We have 12 crystals that contain phosphorus to choose from. We want one with a formation energy of -0.22 eV/atom, give or take 0.01 eV/atom. Each candidate is calculated in turn with PBEsol+D3 in SIESTA 5.4.2.

Here is the mean atomic mass of each candidate. These values are already known.

```
candidate,structure,mean atomic mass (u)
Ga4As3P,P-43m,67
MgCdGe2P4,I-4,51
AlIn4SbAs3P,P1,86
In3AsP2,C222_1,80
In3AsP2,Cm,80
Ga5Sb4P,Imm2,87
MgGeP2,I-42d,40
Al3As2P,I-4m2,44
GaIn2P3,I-4m2,65
Al5InP6,P31m,36
AsPTe3,P2/m,98
AlIn4SbAs2P2,C2,82
```

Earlier results for crystals that contain phosphorus link the two properties: a higher mean atomic mass mostly comes with a higher formation energy. This holds for crystals that contain phosphorus, and we use it to guide the choice.

The first candidate is Ga4As3P. Its formation energy comes out as -0.34 eV/atom.

The result is too low. We move to a higher mean atomic mass and take AlIn4SbAs2P2 (82 u). It gives -0.22 eV/atom.

The search is over after two runs: this crystal is the one we were looking for.